Here we search 9 indium-doped crystals that contain oxygen for one with a change in volume per atom of 2.2 %, accepting a deviation of 0.2 %. The calculations, made one candidate at a time, use r2SCAN in VASP.

We start from earlier calculations, which provide the distance to the site's neighbours of each candidate. The following table summarizes them.

| candidate | crystal structure | defect | mean distance to neighbours (Å) |
|---|---|---|---|
| NiO | rock salt | In-doped, cell of 32 atoms | 2.156 |
| HfSnO4 | Pmn2_1 | In-doped, cell of 24 atoms | 2.158 |
| ZrTiPb2O6 | P4mm | In-doped, cell of 30 atoms | 2.297 |
| Mg2Hf3O8 | P6_3mc | In-doped, cell of 26 atoms | 2.215 |
| Mg2SiSnO6 | R3 | In-doped, cell of 40 atoms | 2.133 |
| SiGeO4 | Cmmm | In-doped, cell of 24 atoms | 2.057 |
| HfWO4 | Cmmm | In-doped, cell of 24 atoms | 2.177 |
| SrSnB2O6 | R-3 | In-doped, cell of 40 atoms | 2.147 |
| Al2CdSnO6 | P-3m1 | In-doped, cell of 40 atoms | 2.164 |

Among indium-doped crystals that contain oxygen, a larger distance to the site's neighbours has mostly gone together with a smaller change in volume per atom in earlier results. This helps us decide which candidate to try next. Our starting candidate is In-doped Mg2SiSnO6, whose change in volume per atom is found to be 4.7 %. We are above the target, so we look for a larger distance to the site's neighbours. The choice falls on In-doped Mg2Hf3O8, with 2.215 Å, which gives 3.5 %. This is too high, so we next choose a crystal with a larger distance to the site's neighbours: In-doped ZrTiPb2O6, whose distance to the site's neighbours is 2.297 Å. It gives -0.1 %. In summary, the search closes without a result. The results so far and the guiding rule point to a distance to the site's neighbours between 2.215 Å and 2.297 Å, but no untried candidate lies in that range. Across three runs, the closest value was 3.5 %, obtained for In-doped Mg2Hf3O8.